Target: volume per atom of MnCoNiPd (Pmm2) equal to 13.416 Å³ ± 0.040 Å³, varying the biaxial strain in the (001) plane. Method: MACE-MPA-0, run in MACE. Only the settings 0, +1.5, +3 and +4.5 % can be computed.

Starting at 0 %, the result is 12.911 Å³. Present result: too low. Relevant relation: stretching a crystal usually gives it more volume. Next setting: +3 %. Result at +3 %: 13.426 Å³.

The deviation from 13.416 Å³ is within the tolerance. The search is complete after two runs. Linear interpolation between the runs places the exact value of 13.416 Å³ at about +2.94 %.